Using HSE06 in VASP 6.6.1, we calculate the band gap of 10 crystals of space group P-4m2 that contain arsenic one at a time until one lies within 0.06 eV of 0.55 eV. All structures had been relaxed beforehand with r2SCAN. The following table gives the known mean atomic mass for each candidate.

```
candidate	mean atomic mass (u)
Al3CuAs2Se2	56.5
B2AsP	31.9
GaInBiAs	117.1
Y3AgAs2Te2	97.5
ZnSnAs2	83.5
AlInSbAs	84.6
In3AgAs2Te2	107.2
ZnGeAs2	72.0
In3AgAs2Se2	95.0
AlGaIn2Sb2As2	90.0
```

Among crystals of space group P-4m2 that contain arsenic, a higher mean atomic mass has mostly gone with a smaller band gap in earlier results. The search uses this to choose candidates.

We start with AlInSbAs and obtain a band gap of 0.81 eV.

This is too high, so the next candidate has a higher mean atomic mass: In3AgAs2Se2, with 95.0 u. It gives 0.53 eV.

This is the crystal the search was looking for.